Problem: find the biaxial strain in the (0001) plane for which the calculated volume per atom of TaNb3C3 (R3m) lies within 0.010 Å³ of 12.750 Å³. Method: PBE, in the unnamed code. Only the following settings are available for runs: 0, +0.5, +1 and +1.5 %.

The run at 0 % comes first and gives 12.501 Å³.

Here stretching a crystal usually gives it more volume. With the value so far too low, that places the next run at +1 %, and the result there is 12.671 Å³.

The linear estimate from the last two runs is about +1.46 %. The nearest setting we can use is +1.5 %, and it yields 12.754 Å³.

This result is close enough to the target of 12.750 Å³, and we stop here after three runs.